Which of 12 crystals that contain niobium has a density of 5.526 g/cm³, within 0.200 g/cm³? To answer this, we calculated the density of the candidates one at a time, with r2SCAN in VASP 6.6.1.

Below, each candidate appears with its mean atomic mass, which was available from the outset.

| candidate | structure | mean atomic mass (u) |
|---|---|---|
| TiNbSi4 | F222 | 42.19 |
| Ta2Nb4O15 | Cm | 46.36 |
| NaNbN2 | R-3m | 35.98 |
| TiNbAl6 | P4/mmm | 37.83 |
| Ti3NbMoN5 | I4mm | 40.25 |
| Nb2WMoAs4 | Pmm2 | 95.66 |
| Ti2TaNbO8 | Pmmm | 41.47 |
| ZrHfTi2Nb2N6 | C2 | 52.94 |
| TaNb7C4N4 | C2 | 58.46 |
| Cs2NbSbO6 | Fm-3m | 57.65 |
| Li2TaNbO6 | R3 | 38.37 |
| NbMo2 | P-3m1 | 94.94 |

Within crystals that contain niobium, earlier results show the mean atomic mass and the density rising together for the most part, with a higher mean atomic mass mostly meaning a higher density, and this informed the order of the search.

Our starting point was TiNbSi4, for which the calculation gave 4.904 g/cm³.

As that fell short of the target, ZrHfTi2Nb2N6 followed, a crystal with a higher mean atomic mass (52.94 u), and it gave 8.182 g/cm³.

Following a straight line through the previous two results, we looked for a mean atomic mass near 44.23 u. The best match left was Ta2Nb4O15, with 46.36 u, and it gave 5.980 g/cm³.

After three runs, the search closes without finding the crystal it was looking for. The rule behind the search, applied to the results so far, calls for a mean atomic mass between 42.19 u and 46.36 u, but no candidate that remains untried lies within those bounds. Of the crystals computed, Ta2Nb4O15 came closest, with 5.980 g/cm³.